I looked for the biaxial strain in the (001) plane that brings the density of Al2Cu (antifluorite) to 4.209 g/cm³, within 0.010 g/cm³, using PBEsol in GPAW and trying one setting after another. Runs are possible only at -3, -1.5, 0, +1.5 and +3 %, so that is the set of settings to choose from.

To begin with I tried 0 %, which gave 4.131 g/cm³.
The value so far was too low, and since stretching a crystal usually lowers its density, the next setting had to lie on the side that corrects this. I chose -3 %, which gave 4.273 g/cm³.
On a straight line through the previous two points the target falls at about -1.6 %. Taking the nearest setting, -1.5 %, gave 4.202 g/cm³.
Since this lies within the tolerance, the search was complete after three runs.